Using PBEsol in VASP, we calculate the volume per atom of 10 crystals with the Heusler structure one at a time until we find one at 17.62 Å³, within 0.30 Å³.

Below is the mean atomic mass of each candidate, which is available before any of the new calculations.

| candidate | mean atomic mass (u) |
|---|---|
| ZrAlCu2 | 61.3 |
| ZnPd2Bi | 121.8 |
| MnAlCo2 | 49.9 |
| MnCo2Ge | 61.4 |
| HfAu2Sn | 172.8 |
| AuPd2Ge | 120.6 |
| LaMg2Ag | 73.8 |
| FeRu2Sn | 94.2 |
| AlCuPd2 | 75.8 |
| MnAlFe2 | 48.4 |

A useful guide comes from earlier results for crystals with the Heusler structure: where the mean atomic mass is higher, the volume per atom is mostly larger as well. For the first candidate, MnCo2Ge, the result is 11.29 Å³. Since the value is too low, we picked ZnPd2Bi, which has a higher mean atomic mass of 121.8 u. The result is 17.19 Å³. That is too low, so the next candidate should have a higher mean atomic mass. We chose HfAu2Sn, whose mean atomic mass is 172.8 u, and it gives 19.28 Å³. After three runs, we stop here without a suitable crystal. To meet the target of 17.62 Å³, the mean atomic mass should lie between 121.8 u and 172.8 u, as both our results and the search rule indicate. No remaining candidate has mean atomic mass in that interval. The closest we came was ZnPd2Bi, with 17.19 Å³.